## Si2GeN4 (P2_1/m): finding the strain along [100] under uniaxial stress that gives the wanted volume per atom

At what strain along [100] under uniaxial stress does the volume per atom of Si2GeN4 (P2_1/m) reach 10.971 Å³, within 0.009 Å³? We answer this with LDA calculations in VASP 6.6.1. The calculations can be done at -2, -1, 0, +1 and +2 %. No other settings are available.

We start at 0 %. The result is 10.905 Å³. The last value was too low. Since stretching a crystal usually gives it more volume, the right move is toward +2 %. The result there is 10.999 Å³.

The linear estimate from the last two runs is about +1.4 %. The nearest setting is +1 %. There we get 10.952 Å³. The target of 10.971 Å³ is bracketed by +1 % and +2 %, which are neighbouring settings. Both results still fall outside the tolerance. We report +1 % as the closest, with 10.952 Å³. If we draw a straight line between the two results, the target sits at about +1.4 %.